**Finding a crystal with a target longitudinal speed of sound among crystals that contain cobalt**

Which of 10 crystals that contain cobalt has a longitudinal speed of sound of 5.7 km/s, within 0.1 km/s? To answer this, we run MACE-MPA-0 calculations in MACE, one candidate at a time. The table below lists the known mean atomic mass of each candidate.

| candidate | mean atomic mass (u) |
|---|---|
| TiAl2CoNi2 (Amm2) | 46 |
| Co3Pd (P-6m2) | 71 |
| Co3Cu2Pd (P3m1) | 68 |
| MnCo3Ni3Pt (P-4m2) | 75 |
| CdCoO2 (Pmmm) | 51 |
| V2MnCo (P4/mmm) | 54 |
| HfCo2Cu (P3m1) | 90 |
| CoNiB2 (P4/mmm) | 35 |
| Lu2CoRu5B4 (Cmmm) | 80 |
| V3Co2NiSi3 (P3m1) | 46 |

Earlier results show a trend for crystals that contain cobalt. When their mean atomic mass is higher, their longitudinal speed of sound is mostly lower, so I let this guide the choice. The search opens with CoNiB2, which gives 8.5 km/s. Since the last value is too high, the next candidate is MnCo3Ni3Pt, with a higher mean atomic mass of 75 u. We obtain 5.5 km/s. We fit a straight line to the last two results and obtain a mean atomic mass of about 72 u for the target. The closest remaining candidate, Co3Pd with 71 u, gives 5.6 km/s. This matches 5.7 km/s within the tolerance, so the search ends here after three runs.